# The bulk modulus of crystals of space group Pm: a search for a set value

We look for a bulk modulus of 58.8 GPa, within 0.8 GPa, among 14 crystals of space group Pm. Each candidate is calculated separately. The method is Stillinger-Weber, the program LAMMPS 22 Jul 2025. We already have the volume per atom for all candidates from earlier calculations. They are listed below.

| candidate | volume per atom (Å³) |
|---|---|
| Zn2Hg4Te3S3 | 27.1 |
| Zn4TeSe2S | 23.6 |
| Hg4TeSe2S | 28.6 |
| Cd4TeSe2S | 28.4 |
| ZnCd3Te2SeS | 28.5 |
| ZnHg3SeS3 | 24.5 |
| ZnCd2HgSe3S | 25.7 |
| Zn2Hg2Se3S | 24.6 |
| Zn7HgSe7S | 23.0 |
| ZnCd3TeSe2S | 27.1 |
| Zn3CdTe3S | 27.4 |
| Cd3Hg3Te4S2 | 30.6 |
| Cd2Hg2Se3S | 27.2 |
| Zn2Hg2SeS3 | 23.1 |

The volume per atom helps us here. In earlier results for crystals of space group Pm, crystals with a larger volume per atom mostly had a lower bulk modulus.

We begin with Cd2Hg2Se3S and obtain 54.9 GPa.

This is too low. So we pick a crystal with a smaller volume per atom: ZnCd2HgSe3S, with 25.7 Å³. It gives 59.1 GPa.

This crystal meets the target of 58.8 GPa. The search ends after two runs.